This search asks which of 13 crystals of two elements reaches a bulk modulus of 60.1 GPa, with a tolerance of 10.0 GPa. The calculations use LDA in the unnamed code and treat the candidates one by one.

For each candidate we also know the formation energy from previous calculations. These values are collected in the following table.

```
candidate    structure  formation energy (eV/atom)
TaN              P-62m                       -1.54
TaN          NiAs type                       -1.33
WN           NiAs type                       -0.61
BN               P-6m2                       -1.51
GaBi              R-3m                        0.18
PdAs2             C2/c                       -0.29
TaO2              Pa-3                       -2.73
CdTe       zinc blende                       -0.36
WN             WC type                       -0.49
Sc4C3             R-3m                       -0.34
MoSi2           P6_222                       -0.56
GaBi         NiAs type                        0.12
CoPt7            Fm-3m                       -0.01
```

To choose among the candidates, we rely on earlier results for crystals of two elements. In those, a higher formation energy has mostly been accompanied by a lower bulk modulus.

To get started, we calculate TaO2 and obtain 304.4 GPa.

The result is too high. Following our rule, we turn to BN, which has a higher formation energy of -1.51 eV/atom, and obtain 143.2 GPa.

Estimate by straight line: formation energy ≈ -0.88 eV/atom. Next WN (NiAs type) (-0.61 eV/atom): 432.0 GPa.

The result for WN (NiAs type) has moved away from the target, against our rule of thumb, which shows that the formation energy is not all that matters. We continue the search from here. Since the result is too high, the next candidate should have a higher formation energy. GaBi (R-3m), at 0.18 eV/atom, gives 55.4 GPa.

With this result we have found the crystal we were after, and no further calculations are needed. In total, the search for 60.1 GPa took four runs.